Finding the right share of Ga replaced by Al for a target band gap in GaPO4 (P3_121)

Using PBE in SIESTA, I looked for the share of Ga replaced by Al at which the band gap of GaPO4 (P3_121) equals 5.29 eV to within 0.10 eV. The settings available to me were limited to 0, 33.3, 66.7 and 100 %.

At 100 %, the result is 5.59 eV. At the edge of the available range, the first setting gives a value above the target. The search is thus restricted to one side. Setting 33.3 % is tried next and yields 4.59 eV.

By a straight line through the last two points, the target should lie around 80 %. At 66.7 %, the nearest setting, the result is 4.92 eV. In the end no setting did the job. 66.7 % and 100 % are neighbours in the range, and the target of 5.29 eV lies between their results, but neither lands within the tolerance. The closer of the two is 100 %, with 5.59 eV. A straight line between them would reach the target at about 85 %.